Using PBEsol in the unnamed code, we calculate the Young's modulus of GaIn3P4 (Pm) at several settings of the share of In replaced by Al, looking for the one that gives 107.51 GPa within 1.00 GPa. Runs are available at 0, 33.3, 66.7 and 100 % and at no other settings.

The first run, at 100 %, gives 116.67 GPa. The value from the first run, made at the end of the range, is too high. The remaining settings all lie on one side, so 33.3 % comes next. It yields 99.06 GPa. From a linear estimate through the last two runs we get about 65 %, so we run at the nearest available setting, 66.7 %. It gives 106.97 GPa. That is within the tolerance, and no further runs are needed.